Tuning the density of ZnHgTeSe (R3m) by biaxial strain in the (10-10) plane

Find the biaxial strain in the (10-10) plane at which ZnHgTeSe (R3m) has a density of 6.887 g/cm³, within 0.010 g/cm³. The runs use PET-MAD-S 1.6 in UPET. The search is restricted to -4.5, -3, -1.5 and 0 %, since no other settings can be run.

We begin at 0 % and obtain 6.786 g/cm³. With the value too low and given that stretching a crystal usually lowers its density, the search moves to -1.5 %. Result: 6.883 g/cm³. This is within the tolerance, and the search stops here, after two runs.